### Finding a chosen minimum direct gap among crystals of three elements

Here the question is which of 10 crystals of three elements gives a minimum direct gap of 3.00 eV. A deviation of 0.10 eV is allowed. The minimum direct gap is calculated candidate by candidate, using LDA in SIESTA 5.4.2. A separate method was used for the structures. They were relaxed with HSE06 first. The table lists the mean atomic mass of each candidate. These values are already known.

| candidate | structure | mean atomic mass (u) |
|---|---|---|
| ZnGeO3 | Pnma | 37.2 |
| Si3Sn3N8 | C2 | 39.5 |
| MgZrO3 | Imma | 32.7 |
| HfCdO3 | R-3 | 67.8 |
| PbZrO3 | Imma | 69.3 |
| SrZnO2 | Pnma | 46.2 |
| CaAl2O4 | P2_1/m | 22.6 |
| ZnHgS2 | R3m | 82.5 |
| MgSiO3 | R-3 | 20.1 |
| Sn2Bi2O7 | Fd-3m | 69.8 |

Among crystals of three elements, a higher mean atomic mass mostly goes with a smaller minimum direct gap. Earlier results show this. We use it to pick the next candidate.

The search begins with ZnGeO3. The minimum direct gap is 2.11 eV. That is too low. So the next crystal should have a lower mean atomic mass. The choice is CaAl2O4, with a mean atomic mass of 22.6 u. It gives 5.07 eV. Use a straight line through the two latest results. It suggests a mean atomic mass of about 32.8 u. The nearest candidate left is MgZrO3, at 32.7 u. It gives 3.00 eV. That is close enough to 3.00 eV. So this crystal is the answer. It took three runs.